Which of 9 crystals of space group P3m1 that contain tellurium gives a volume per atom of 32.64 Å³? We accept results within 0.40 Å³. Calculations use PET-OMat-S in UPET, one candidate at a time.

The table below gives the known mean atomic mass of each candidate.

\begin{tabular}{lr}
\hline
candidate & mean atomic mass (u) \\
\hline
Zn4TeSeS2 & 66.53 \\
Zn2TeSe & 84.33 \\
Mg2Cd2TeS3 & 62.15 \\
Cd2SnTeSe2 & 104.85 \\
Mg2TeS & 52.07 \\
ZnCdTe2 & 108.25 \\
HgZnTe2 & 130.29 \\
HgCdTe2 & 142.05 \\
MgCd2Te3 & 105.32 \\
\hline
\end{tabular}

In earlier results for crystals of space group P3m1 that contain tellurium, candidates whose mean atomic mass is higher mostly have a volume per atom that is larger. We rely on this when choosing.

First up is Zn4TeSeS2, with a volume per atom of 23.31 Å³. The result is below the target. The next candidate should have a higher mean atomic mass. We take HgZnTe2, whose mean atomic mass is 130.29 u, and get 33.13 Å³. This is too high. So we pick a crystal with a lower mean atomic mass: ZnCdTe2, at 108.25 u. It gives 32.89 Å³. This crystal meets the target of 32.64 Å³ within the tolerance. We stop here, after three runs.